Using Quantum ESPRESSO 7.5 with PBE, I determine at which pressure the lattice parameter b of AlInAsP (Pmm2) is 4.117 Å, to within 0.002 Å. The protocol allows runs at 0, 0.5, 1 and 1.5 GPa and at no other settings.

The first run, at 0 GPa, gives 4.136 Å. So far the value is too high. It is known that pressure usually shortens the lattice parameters. I therefore choose 0.5 GPa as the next setting and obtain 4.126 Å.

Drawing a straight line through the last two runs puts the target at roughly 0.95 GPa. I take 1 GPa, the nearest available, and get 4.116 Å. This is close enough to 4.117 Å, so no further run is needed.